### Finding the pressure at which Al3Ga2InN6 (Cm) reaches a target minimum direct gap

For Al3Ga2InN6 (Cm), we searched for the pressure yielding a minimum direct gap of 3.35 eV within 0.03 eV, with each run calculated at the HSE06@PBE level in GPAW 26.7.0. The crystal structures used in these calculations had previously been relaxed at the PBE level. Runs can be carried out only at 0, 4, 8 and 16 GPa, with no intermediate settings.

The search starts at 4 GPa with a result of 3.27 eV. This is too low, and since a single run does not show which direction to take, a second run was made at 16 GPa, giving 3.64 eV. From a straight line through the last two points, the target should lie at roughly 6.6 GPa. The run at 8 GPa, the nearest setting available, yields 3.40 eV. The search ends without a setting inside the tolerance. The neighbouring settings 4 GPa and 8 GPa give results on either side of 3.35 eV, and of these, 8 GPa is the closer, with 3.40 eV. Linear interpolation between the two gives about 6.5 GPa for the target.